Using PBE+D3(BJ) in VASP, we look for the thickness of a film with (0001) faces that brings the minimum direct gap of SiO2 (P3_221) to 3.852 eV, within 0.009 eV. All structures here are relaxed beforehand with PBEsol. We restrict the search to 7.3, 9.1, 10.9 and 12.7 Å, since these are the only settings at which a run is possible.

We begin at 7.3 Å, which gives 3.691 eV. Our first choice is the setting at one end of the range, and the result is too low. Only one side is left to search. We continue with 10.9 Å, which gives 3.850 eV. This is within the tolerance, so the search stops here.